For Al2SbAs (P-4m2), we looked for the biaxial strain in the (001) plane at which the volume per atom was 25.503 Å³, give or take 0.050 Å³. We ran PBEsol+SOC in VASP at one setting after another. We could only run calculations at -2, -1, 0, +1 and +2 %, so we limited the search to these settings.

We began with a run at 0 %, which gave 26.010 Å³. We were too high at this stage. Since stretching a crystal usually gives it more volume, we moved to -1 %, on the side that should correct this. That run gave 25.747 Å³. Using a linear estimate from the last two runs, we expected the target at about -1.9 %. The run at -2 %, the nearest available setting, gave 25.474 Å³. This met the target of 25.503 Å³ within the tolerance, so we stopped.